The task is to find the share of Te replaced by Se at which the lattice parameter a of Te (P3_221) reaches 7.457 Å, within 0.020 Å. PBE+D3(BJ) calculations in VASP provide the answer. The setup permits calculations at 0, 33.3, 66.7, 83.3 and 100 % and at no other settings.

Starting at 33.3 %, the result is 7.314 Å.
That is too low, and one run does not show which way to go, so the second run uses 83.3 %. It gives 7.146 Å.
The direction is wrong. A run on the other side, at 0 %, yields 7.462 Å.
This is close enough to 7.457 Å to meet the tolerance, so no further runs follow.
Between the calculated points, the value reaches exactly 7.457 Å at roughly 1.1 %.